Which biaxial strain in the (001) plane gives the density we want for Fe4CoPt3 (I4/mmm)

Goal: find the biaxial strain in the (001) plane that brings the density of Fe4CoPt3 (I4/mmm) to 13.327 g/cm³, give or take 0.020 g/cm³. Method: PET-OMat-S, code: UPET 0.3.1. Only -1.2, 0, +1.2 and +2.4 % are available as settings for a run.

A first calculation at 0 % yields 13.458 g/cm³.

The value so far is too high. Since stretching a crystal usually lowers its density, the next setting to try is +1.2 %, which gives 13.341 g/cm³. This is within the tolerance, and the search is complete after two runs.